At what share of S replaced by Se does the lattice parameter c of ZnHgTeS (Cm) reach 14.4408 Å, to within 0.0090 Å? We answer this with PET-MAD-S 1.6 calculations in UPET 0.3.1. Since calculations could be done at 0, 25, 50, 75 and 100 % only, the question must be answered among these values.

The first run, at 50 %, gives 14.5178 Å. The value is above the target. With only one point we cannot tell the direction, so we try 25 % as well, which gives 14.4939 Å. We are closer but not there yet. Going further, to 0 %, yields 14.4459 Å. Since this is within the tolerance of the target value, the search is complete after three runs.